Setting the volume per atom of ZrHfO4 (P-4m2) through the biaxial strain in the (100) plane

Calculations with WC in SIESTA are used to find at which biaxial strain in the (100) plane the volume per atom of ZrHfO4 (P-4m2) comes to 11.270 Å³, within 0.040 Å³. The available settings are -3, -1.5, 0, +1.5 and +3 %. No other settings can be run.

We start at -3 %. The result is 10.645 Å³.

The value so far is too low. Since stretching a crystal usually gives it more volume, the next setting is -1.5 %. It gives 10.842 Å³.

Drawing a straight line through the last two results gives about +1.8 %. At +1.5 %, the nearest setting, the result is 11.247 Å³.

This value is within the tolerance of the target. The search took three runs in total.

The following table gives every run in sequence.

```
strain (%)  volume per atom (Å³)
-3                        10.645
-1.5                      10.842
1.5                       11.247
```